Which thickness of a film with (10-10) faces gives ZnSe (wurtzite) the wanted band gap

For ZnSe (wurtzite), the thickness of a film with (10-10) faces that gives a band gap of 2.3 eV, within 0.1 eV, is sought here with PBEsol in Quantum ESPRESSO 7.5. The accessible settings are limited to 3.5, 6.9, 10.4 and 13.8 Å, and no intermediate values can be run.

A first run at 13.8 Å yields 1.6 eV. With the first run at the end of the available range and its result too low, all remaining candidates lie on one side. 10.4 Å is tried next and gives 1.7 eV. Since the last step was too small, the next run goes further, to 6.9 Å, and gives 1.8 eV. A run further on, at 3.5 Å, follows because the last step went the right way but stopped short. It gives 2.3 eV. That result lies within the tolerance, so the search stops here after four runs.

Below, each run described above appears in the sequence in which it was performed.

```
thickness (Å)  band gap (eV)
13.8                     1.6
10.4                     1.7
6.9                      1.8
3.5                      2.3
```